The biaxial strain in the (001) plane at which TiSiO4 (Cmmm) attains a specified density

This brief records a search for the biaxial strain in the (001) plane that brings the density of TiSiO4 (Cmmm) to 4.065 g/cm³, to within 0.010 g/cm³, using PBE as implemented in VASP. Only the settings -0.8, 0, +0.8 and +1.6 % are accessible to the calculations.

The first run, at 0 %, gives 4.138 g/cm³.

At this stage the result is too high. It is known that stretching a crystal usually lowers its density. The search therefore moves to +1.6 %, where the value is 4.042 g/cm³.

Between 0 % and +1.6 % the target must be crossed, and +0.8 % is therefore taken next. It returns 4.090 g/cm³.

The results for the adjacent settings +0.8 % and +1.6 % enclose the target of 4.065 g/cm³, yet both lie outside the tolerance. The search thus ends without a match. The better of the two is +1.6 %, at 4.042 g/cm³. Linear interpolation between the results indicates a crossing at about +1.22 %.

All runs are summarised in the following table in chronological order.

```
strain (%)  density (g/cm³)
0                     4.138
1.6                   4.042
0.8                   4.090
```